## Determination of the pressure required for a target volume per atom in Ba2ZnMoO6 (Fm-3m)

Calculations at the PBE level with VASP were used to find the pressure for which the volume per atom of Ba2ZnMoO6 (Fm-3m) equals 13.4 Å³ to within 0.1 Å³. Only the settings 0, 4, 8, 12 and 16 GPa could be sampled in the calculations.

The first calculation, performed at 0 GPa, yielded 13.8 Å³.

The value obtained so far was too high. Since pressure lowers the volume per atom, the search moved to 4 GPa, which gave 13.4 Å³.

Agreement within the tolerance was thereby reached after two runs, and the search was ended.